Calculations with the unnamed code at the rVV10 level were used to find the share of Hg replaced by Cd for which the lattice parameter b of HgO (Pnma) lies within 0.0500 Å of 5.4328 Å. I could run the calculations only at the following settings: 0, 25, 50, 75 and 100 %.

I began at 50 %, which gave 4.8014 Å.

Too low a value and no indication of direction led to a second run, at 25 %, which yielded 5.3337 Å.

The direction was correct, the distance not. At 0 %, further along, the result was 5.5832 Å.

This search found no suitable setting. For the neighbouring settings 0 % and 25 %, the results lie on either side of 5.4328 Å, each outside the tolerance. I take 25 %, at 5.3337 Å, as the closest, and linear interpolation suggests about 15 %.